Looking among 9 films with (001) faces for an ionisation energy of 7.6 eV within 0.1 eV. Ionisation energy is calculated for one candidate at a time, with PBE in VASP 6.6.1.

From earlier calculations, the candidates have the following band gaps.

```
candidate,crystal structure,film,band gap (eV)
Ge(001),P4_32_12,"3.6 Å, H-capped",2.677
AlBiO3(001),C2/m,13.5 Å,1.641
NaMgAs(001),P4/nmm,7.2 Å,1.028
LaLuO3(001),P2_1/m,13.3 Å,2.711
ScNbO4(001),I4_1/a,8.0 Å,3.300
TlI(001),rock salt,7.1 Å,2.778
SrCaGe(001),Pnma,18.4 Å,0.151
Hf3Ti2O10(001),–,"8 Å, Ti at the surface",2.092
CsAgCl2(001),Cmcm,5.8 Å,2.849
```

Earlier results for films with (001) faces show that those with a larger band gap mostly have a higher ionisation energy. This guides the choice.

The first candidate, TlI(001), gives 5.4 eV. The result is too low, so ScNbO4(001) follows, its band gap larger at 3.300 eV. Result 7.6 eV. This crystal lies within tolerance of the target, and the search is complete.